To find a crystal with a minimum direct gap of 0.48 eV, within 0.04 eV, among 16 crystals of space group Cmmm that contain nitrogen, the candidates are calculated successively with r2SCAN in VASP 6.6.1.

The volume per atom of each candidate is known from earlier calculations and is listed below.

| candidate | volume per atom (Å³) |
|---|---|
| YSc2AlN4 | 11.452 |
| AlIn3N4 | 11.627 |
| Y2ScAlN4 | 12.651 |
| Ga7InN8 | 9.868 |
| YAlIn2N4 | 12.028 |
| ScAlGa2N4 | 9.647 |
| Al7InN8 | 8.839 |
| Ga3AlN4 | 9.131 |
| Sc3GaN4 | 11.012 |
| Sc5InN6 | 11.685 |
| Sc2GaInN4 | 11.333 |
| AlGaIn2N4 | 11.165 |
| YSc2InN4 | 12.613 |
| Sc2AlInN4 | 11.000 |
| Sr4MgZnN4 | 19.618 |
| YSc5N6 | 12.050 |

In earlier results for crystals of space group Cmmm that contain nitrogen, the volume per atom and the minimum direct gap mostly move in opposite directions, those with a larger volume per atom having a smaller minimum direct gap. This serves as a guide to the choice.

For ScAlGa2N4, the first candidate, the calculation yields 1.00 eV. Since the value exceeds the target, the next candidate should have a larger volume per atom. The choice falls on Sc3GaN4 (11.012 Å³), which gives 0.90 eV. To lower the result, the search moves to a larger volume per atom, selecting YAlIn2N4 (12.028 Å³). The value obtained is 0.90 eV. This result is too high, so a crystal with a larger volume per atom is taken next: Y2ScAlN4, with a volume per atom of 12.651 Å³. It gives 0.83 eV. Being too high, this value points to a crystal with a larger volume per atom. Sr4MgZnN4, with 19.618 Å³, is calculated next and gives 0.49 eV. This crystal thus satisfies the criterion, and the search ends here.